Target: a lattice parameter a of 6.1867 Å for Fe5Ni3Pt2 (P2/m), within 0.0200 Å. Setting varied: pressure. Method: PET-OMat-S in UPET 0.3.1. Values are available at 0, 4, 8 and 12 GPa. Other settings have no entries.

The search begins at 0 GPa, with a result of 6.3449 Å.

Because pressure usually shortens the lattice parameters, a value that is too high calls for a move to 8 GPa. The run with 8 GPa gives 6.1462 Å.

The results at 0 GPa and 8 GPa bracket the target. We run at 4 GPa, which lies between them, and get 6.2300 Å.

There is no setting within the tolerance. The target, 6.1867 Å, lies between the results for 4 GPa and 8 GPa. No other setting falls between these two. Of the two, 8 GPa is closer, with 6.1462 Å. A linear estimate for the target is about 6.1 GPa.